# A prescribed transverse strain for As2Se3S11 (P-1) and the strain along [001] under uniaxial stress required to reach it

Calculations with PBE+D3(BJ), performed with VASP, are used to establish at which strain along [001] under uniaxial stress the transverse strain of As2Se3S11 (P-1) comes to -0.114 % within 0.020 %. The settings open to calculation are restricted to -1.6, -0.8, +0.8 and +1.6 %.

At +1.6 %, the first run yields -0.203 %.

Because the current result is too low and a crystal that is stretched in one direction usually shrinks across it, the search proceeds to +0.8 %. The value found there is -0.112 %.

The tolerance is thereby met, and no further runs are needed.

Interpolation between the runs places the exact value of -0.114 % at about +0.818 %.